The task is to find, among 12 crystals that contain gallium, one with a band gap of 0.9 eV, give or take 0.1 eV. Each candidate is calculated in turn with PW91 in GPAW. The crystal structures were relaxed beforehand with PBE.

We already know the mean atomic mass of all candidates. Here it is:

| candidate | structure | mean atomic mass (u) |
|---|---|---|
| AgGaS2 | I-42d | 60.43 |
| ScGaO3 | C2/m | 32.54 |
| Al6Ga2P7N | Cm | 33.26 |
| AlGaIn2S6 | R3 | 51.87 |
| Al2GaAs2P | P3m1 | 50.75 |
| LuAlGa2O6 | R3 | 43.74 |
| AlGaIn2N4 | I-42m | 47.80 |
| Ga4AsP3 | P3m1 | 55.84 |
| GaTlSe2 | I222 | 108.01 |
| Ga6As5P | P3m1 | 68.66 |
| GaIn3Ag3Au | Amm2 | 116.85 |
| AlGaO3 | R-3 | 28.94 |

Earlier results for crystals that contain gallium show a pattern. Those with a higher mean atomic mass mostly have a smaller band gap. That helps steer the search.

The first calculation is for LuAlGa2O6. It yields 3.4 eV. This is above the target. A candidate with a higher mean atomic mass should help, and GaTlSe2 has one, at 108.01 u. Its result is 0.3 eV. This is below the target. A candidate with a lower mean atomic mass should help, and Ga6As5P has one, at 68.66 u. Its result is 0.3 eV. The result falls short. We turn to a crystal with a lower mean atomic mass: Ga4AsP3, at 55.84 u. Its result is 0.9 eV. This crystal is the one the search was looking for.